### Picking a crystal by its density of states at the Fermi level from crystals that contain nitrogen

Our task is to find, among 8 crystals that contain nitrogen, a crystal whose density of states at the Fermi level is 0.27 states/eV per atom, within 0.01 states/eV per atom. We use r2SCAN in VASP and calculate one candidate after another. A different method, PBEsol, was used earlier to relax the crystal structures. For every candidate, the mean atomic mass is known in advance:

```
candidate,structure,mean atomic mass (u)
Mn4N,Pm-3m,46.8
TaMoCN,Cm,75.7
Au2HgN,P4/mmm,152.1
WN,P6_3/mmc,98.9
HfN,NiAs type,96.2
TiMo3N4,P-6m2,49.0
HfAlN,Pmn2_1,73.2
TaWCN,Cm,97.7
```

Earlier results tell us something useful about crystals that contain nitrogen: when the mean atomic mass is higher, the density of states at the Fermi level is mostly lower. This guides which candidate we pick.

We start with TaWCN. Its density of states at the Fermi level comes out as 0.08 states/eV per atom. We are below the target, which points to a lower mean atomic mass. The next candidate is HfAlN, with a mean atomic mass of 73.2 u, and it gives 0.28 states/eV per atom. This crystal meets the target of 0.27 states/eV per atom, so no more candidates need to be checked. In total the search took two runs.